**Matching a target bulk modulus within crystals of space group P-6m2 that contain tellurium**

Which of 11 crystals of space group P-6m2 that contain tellurium reaches a bulk modulus of 23.36 GPa, within 1.00 GPa? PBE+D3(BJ) calculations in VASP test one candidate at a time.

From earlier calculations, the candidates have the following volumes per atom:

| candidate | volume per atom (Å³) |
|---|---|
| AlInTe2 | 32.644 |
| GaTlTeSe | 30.317 |
| WMoTe2Se2 | 21.910 |
| ReTeS | 20.189 |
| GaInTeSe | 29.742 |
| MoTeSe | 21.821 |
| WMoTe2S2 | 20.501 |
| WMoTe4 | 24.204 |
| ZrTeSe | 26.671 |
| InTe | 35.190 |
| WTeSe | 21.964 |

For crystals of space group P-6m2 that contain tellurium, earlier results suggest that the bulk modulus is mostly lower where the volume per atom is larger, so the choice follows the volume per atom.

The first candidate, WTeSe, gives 54.26 GPa. To come down, the next choice is AlInTe2, whose volume per atom of 32.644 Å³ is larger. It gives 24.71 GPa. The result is too high. Next comes InTe, whose volume per atom is larger (35.190 Å³). It gives 23.49 GPa. This is the crystal that was wanted, and the search ends.